Goal: among 11 crystals that contain sodium, find one with an effective electron mass of 0.78 mₑ within 0.03 mₑ. Each candidate is calculated in turn with mBJ using VASP 6.6.1. Geometries come from an earlier relaxation with PBEsol. Each candidate's minimum direct gap, known from earlier calculations, is shown in the table.

```
candidate           minimum direct gap (eV)
NaSbTeSe (P3m1)                         0.6
NaHO (Pbcm)                             6.8
NaRhO2 (R-3m)                           3.0
NaAlH4 (P4_2/nmc)                       6.6
NaLaTi2O6 (P4/mmm)                      3.3
NaLiAs2Se4 (Cm)                         0.7
Na2Zn2SeC (P4mm)                        1.8
Na2CaSe2 (Ibam)                         4.1
NaAsTeSe (P3m1)                         0.9
KNaI2O8 (R-3m)                          5.0
NaLi4F5 (I4/mmm)                       11.5
```

The choice is guided by earlier results for crystals that contain sodium: where the minimum direct gap is larger, the effective electron mass is mostly larger too.

With NaSbTeSe as the starting point, the result is 0.17 mₑ. Too low. Turning to a larger minimum direct gap, the next candidate is NaAlH4 (6.6 eV), which gives 0.77 mₑ. The search ends here, after two runs: this crystal meets the target, 0.78 mₑ.